## Searching crystals that contain indium for one with the wanted maximum zone-centre phonon frequency without LO shift

To find a crystal with a maximum zone-centre phonon frequency without LO shift of 172 cm⁻¹ (within 20 cm⁻¹) among 15 crystals that contain indium, I ran SevenNet-0 calculations in SevenNet, one candidate after another.

Here are the bulk moduli of the candidates, as known from previous calculations:

```
candidate            bulk modulus (GPa)
AlInCdO4 (R3m)                      146
In2Ni3Pd (I4mm)                     113
In3TlAs4 (P3m1)                      42
GaIn4As2P3 (I-4m2)                   55
Sc5InN6 (C2/m)                      191
ZnIn4HgO8 (F-43m)                   126
AlIn3Tl2Sb6 (C222)                   37
GaIn4Sb3As2 (I-4m2)                  40
ZnIn6SiN8 (P3m1)                    125
YInN2 (C2/m)                        150
ZnIn6GeN8 (P3m1)                    119
NaInS (P4/mmm)                       17
ScAlIn2O4 (P-3m1)                    96
Zn2Al3InO8 (R-3m)                   168
InCuSeS (Cc)                         52
```

Past results for crystals that contain indium show the bulk modulus and maximum zone-centre phonon frequency without LO shift rising together for the most part, with a higher bulk modulus generally meaning a higher maximum zone-centre phonon frequency without LO shift. That shaped the order of the search. For ZnIn6SiN8, the first candidate, the maximum zone-centre phonon frequency without LO shift came out as 678 cm⁻¹. Being above the target, this pointed towards a lower bulk modulus, so I took NaInS next, with a bulk modulus of 17 GPa, and got 171 cm⁻¹. So this is the crystal in question, and the search ended after two runs.